# Target band gap for MgCdS2 (P3m1): a scan over strain along [11-20] under uniaxial stress

This search looks for the strain along [11-20] under uniaxial stress that brings the band gap of MgCdS2 (P3m1) to 2.390 eV. A deviation of up to 0.007 eV is accepted. All runs use r2SCAN in VASP. All calculations start from structures that PBE had already relaxed. Calculations could be carried out at 0, +1.5, +3 and +4.5 % and at no other settings.

The first run, at +4.5 %, gives 2.293 eV. Since the first setting lies at one end of the range, a result that is too low leaves only one side open. The search moves to +3 %. This run gives 2.341 eV. The last two runs suggest, on a straight line, a setting of about +1.5 %. The closest available choice is +1.5 %, which gives 2.388 eV. The tolerance is met, and the search stops after three runs.

The table below lists all runs described above, in the order in which they were made.

<table>
<tr><th>strain (%)</th><th>band gap (eV)</th></tr>
<tr><td>4.5</td><td>2.293</td></tr>
<tr><td>3</td><td>2.341</td></tr>
<tr><td>1.5</td><td>2.388</td></tr>
</table>